**Screen of crystals of three elements by maximum zone-centre phonon frequency without LO shift**

This section looks for a crystal among 10 crystals of three elements whose maximum zone-centre phonon frequency without LO shift is 1053.61 cm⁻¹, within 40.00 cm⁻¹. Candidates are calculated one after another with PET-MAD-S 1.6 in UPET.

The table below lists the volume per atom of each candidate, taken from earlier calculations.

```
candidate  structure  volume per atom (Å³)
BaMg2Pb       P4/mmm                  32.0
Ga2B3N5           Cm                   7.8
In5As3P2        Imm2                  27.3
HgZnTe2        P-4m2                  31.8
BaLiBi         P-6m2                  33.8
ZnSiN2          Ima2                  11.7
CaMg2Pb       P4/mmm                  27.8
Al3P2N          P3m1                  16.9
Ga2SbF          R-3m                  18.3
TiNb2Si2      P4/mbm                  15.6
```

For crystals of three elements, earlier results suggest that the maximum zone-centre phonon frequency without LO shift is mostly lower where the volume per atom is larger. Candidates are chosen with this in mind. Starting with BaLiBi, the calculation gives 317.65 cm⁻¹. Since the value is below the target, a candidate with a smaller volume per atom is chosen: TiNb2Si2, at 15.6 Å³. Its result is 443.76 cm⁻¹. Too low. The search turns to Ga2B3N5, whose volume per atom of 7.8 Å³ is smaller, and finds 1071.98 cm⁻¹. Here the search is complete. This is the crystal that matches 1053.61 cm⁻¹.